I wanted to find the pressure at which ZrRuBi (P-62m) has a change in volume per atom of -3.4 % (tolerance 0.2 %), so I ran UPET with PET-OMat-S at several settings. I can't choose the setting freely. The runs can be done at 2, 4, 6 and 8 GPa and at no other values.

At 6 GPa, the first result was -3.9 %. This was too low. To see which way the value moves, I ran 2 GPa as well and got -1.4 %. The target lies between the results at 2 GPa and 6 GPa, so I tried 4 GPa, which is between them. It gave -2.7 %. I could not find a setting within the tolerance. The target, -3.4 %, lies between what I got for 4 GPa and for 6 GPa, which are next to each other in the list. 6 GPa is closer, with -3.9 %, and linear interpolation suggests the target would be reached near 5.2 GPa.